## Screening of crystals that contain calcium for a specified electronic permittivity

Which of 12 crystals that contain calcium comes to an electronic permittivity of 4.47, within 0.10, was determined through successive PBE calculations in VASP 6.6.1, one candidate per run. Values of the band gap from earlier calculations are available for all candidates and are given in the table.

| candidate | structure | band gap (eV) |
|---|---|---|
| Ba2CaMoO6 | Fm-3m | 2.1 |
| CaCO3 | Ama2 | 4.6 |
| CaSnO2 | R3m | 1.8 |
| BaCaHfTiO6 | F-43m | 2.4 |
| K2Ca2AsP | P4mm | 1.5 |
| CaHCl | P6_3/mmc | 3.7 |
| CaHClO | P6_3mc | 5.3 |
| CsCaCl3 | cubic perovskite | 5.3 |
| CaMg2Sb2 | P-3m1 | 0.8 |
| BaCaHf2O6 | P4/mmm | 3.6 |
| Rb2CaMgF6 | Fm-3m | 6.8 |
| CaTiO3 | R3m | 2.4 |

In earlier results for crystals that contain calcium, the electronic permittivity mostly falls as the band gap rises, and this relation guided which candidate came next.

A calculation for CaMg2Sb2, the first candidate, yields 10.67.

The result lies above the target, and the search moves to a larger band gap. For CaHClO (5.3 eV) the calculation yields 2.86.

Drawing a straight line through the last two points suggests a band gap of roughly 4.4 eV, and CaCO3, at 4.6 eV, is the closest candidate left. Its value is 2.72.

With CaCO3, the result moved away from the target despite the rule of thumb, a sign that the band gap does not account for everything. As the value is below the target, BaCaHf2O6 is chosen next for its smaller band gap of 3.6 eV, and it gives 4.53.

Its result meets the target of 4.47 within the tolerance, which identifies it as the crystal sought.